It is to be determined which of 8 crystals that contain magnesium reaches an effective electron mass of 0.06 mₑ, with a tolerance of 0.01 mₑ. The calculations are run one candidate at a time in VASP 6.6.1, with PBE.

For reference, band gap is listed below for all candidates, taken from calculations made earlier.

```
candidate    structure  band gap (eV)
Ca2Mg4Bi3As         Cm            0.5
Mg4PCl5          P-62m            2.6
Mg3Zn2CdO6          Cm            1.4
MgCd3Se2S2        Cmm2            1.2
MgZnF4            Cmmm            4.8
Mg3Cd3SeS5        P3m1            1.6
Mg2Ga2O5        P2_1/m            2.5
Mg5TeS4          I-4m2            1.6
```

Among crystals that contain magnesium, a larger band gap has mostly been found together with a larger effective electron mass in earlier results. The choice of the next candidate was guided by this.

1. The first candidate is Mg2Ga2O5, for which 0.33 mₑ is obtained.
2. The value lies above the target, and a candidate with a smaller band gap is taken: Ca2Mg4Bi3As (0.5 eV), which gives 0.05 mₑ.

The target of 0.06 mₑ is met within the tolerance, so this crystal is the one that was looked for.